One candidate at a time, PBEsol calculations in GPAW give the formation energy of 12 crystals that contain lead, until one reaches -1.8895 eV/atom within 0.0800 eV/atom. Known from earlier work, the mean nearest-neighbour distance of each candidate is shown below.

<table>
<tr><th>candidate</th><th>mean nearest-neighbour distance (Å)</th></tr>
<tr><td>Y2SnPbO6 (R32)</td><td>2.0974</td></tr>
<tr><td>ZrNbPb2O6 (P4/m)</td><td>2.1531</td></tr>
<tr><td>Ta2SnPbS4 (P-3m1)</td><td>2.5556</td></tr>
<tr><td>Cs2SnPbCl6 (P4/mmm)</td><td>2.9940</td></tr>
<tr><td>YAuPb (half-Heusler)</td><td>2.9148</td></tr>
<tr><td>CaTiSnPbO6 (F-43m)</td><td>2.1210</td></tr>
<tr><td>Sr2FePbO6 (I4/m)</td><td>2.0607</td></tr>
<tr><td>PtPb3TeSe3 (P4/mmm)</td><td>2.9210</td></tr>
<tr><td>Pb3TeSe2 (C2/m)</td><td>3.0649</td></tr>
<tr><td>Pb5Te2Se3 (C2/m)</td><td>3.0752</td></tr>
<tr><td>HgSnPbSe3 (P3m1)</td><td>2.9262</td></tr>
<tr><td>ZnPbSeS (P4/mmm)</td><td>2.7889</td></tr>
</table>

For crystals that contain lead, previous calculations show a trend: the mean nearest-neighbour distance and the formation energy mostly rise together. A larger mean nearest-neighbour distance therefore suggests a higher formation energy.

The calculation for ZnPbSeS, the first candidate, gives -0.3542 eV/atom. To lower the result, we choose Sr2FePbO6, whose mean nearest-neighbour distance of 2.0607 Å is smaller. The calculation gives -1.8686 eV/atom. This crystal is therefore the one sought, and the search ends after two runs.